At what thickness of a film with (11-20) faces does the ionisation energy of AlBPN (P3m1) reach 5.22 eV, within 0.02 eV? We answer this with calculations using LDA in GPAW 26.7.0. A relaxation with HSE06 preceded these calculations and provided the crystal structures. Only the following settings are available for runs: 4.7, 6.3, 7.9 and 9.5 Å.

The first run, at 7.9 Å, gives 5.38 eV. We are above the target and do not yet know in which direction the value falls, so a second run is made at 9.5 Å. It yields 5.21 eV. Since this is within the tolerance, the search is finished after two runs.